## Matching a wanted mean nearest-neighbour distance among crystals that contain tellurium

Which of 14 crystals that contain tellurium has a mean nearest-neighbour distance of 1.94 Å, within 0.02 Å? To answer this, the candidates are calculated one at a time with MACE-MPA-0 in MACE.

The table lists each candidate with its mean atomic mass, which is already known.

\begin{tabular}{lrr}
\hline
candidate & structure & mean atomic mass (u) \\
\hline
Cd4TeSe3 & P-43m & 101.77 \\
ZnCuTe2 & P4/mmm & 96.03 \\
Pb4TeSeO2 & P2/m & 133.42 \\
Ba3Zn3As2TeO14 & P321 & 48.24 \\
Ge2SnTeSe2 & Immm & 91.59 \\
Ge6Te3Se2S & C2 & 84.05 \\
MgTe & R3m & 75.95 \\
CuPbTe2 & P4/mmm & 131.49 \\
Mg2Ge2Te3Se3 & Cm & 81.36 \\
ZnSnPb4Te6 & P-3m1 & 148.21 \\
Bi2SbTe2S & P-3m1 & 137.83 \\
MoTeS & F-43m & 85.20 \\
Ba2CdTeS6 & I4/m & 70.70 \\
EuZnTe2 & R-3m & 118.13 \\
\hline
\end{tabular}

Earlier results for crystals that contain tellurium show that those with a higher mean atomic mass mostly have a larger mean nearest-neighbour distance. This guides the choice.

1. The search starts with EuZnTe2. It gives 3.03 Å.
2. Since this is too high, Ba2CdTeS6 is chosen next. Its mean atomic mass, 70.70 u, is lower. It gives 2.75 Å.
3. This is too high. So the next candidate should have a lower mean atomic mass. It is Ba3Zn3As2TeO14, with a mean atomic mass of 48.24 u. It gives 1.94 Å.

Ba3Zn3As2TeO14 meets the target of 1.94 Å with 1.94 Å. The search took three runs.